Searching crystals that contain lithium for a wanted longitudinal speed of sound

Using PBEsol in VASP 6.6.1, we calculate the longitudinal speed of sound of 14 crystals that contain lithium, one at a time, until we find one at 5.59 km/s within 0.10 km/s.

The following table gives the known mean atomic mass for every candidate.

```
candidate        structure  mean atomic mass (u)
LiCuBrCl                Pm                  46.5
K4Li4Te3S             I4mm                  49.9
Na3Li3Br2Cl4          C2/m                  32.6
LiCoSe2               R-3m                  56.0
LiPb                P4/mmm                 107.1
Li2NiH4             I4/mmm                  10.9
LiMgAs        half-Heusler                  35.4
Li3In2                R-3m                  50.1
Li2MoO4             spinel                  24.8
RbLiI2              P4/mmm                  86.6
LiAsCl6                R-3                  36.8
LiInS2            I4_1/amd                  46.5
LiZnP         half-Heusler                  34.4
BaLi             CsCl type                  72.1
```

Earlier results for crystals that contain lithium show that those with a higher mean atomic mass mostly have a lower longitudinal speed of sound. We use this to guide the choice among the candidates.

Our first calculation is for RbLiI2, with a result of 2.53 km/s. The value lies below the target, so we turn to Li2MoO4, whose mean atomic mass of 24.8 u is lower. It comes out at 5.62 km/s. With that, this crystal meets the target of 5.59 km/s, and no further candidates need checking.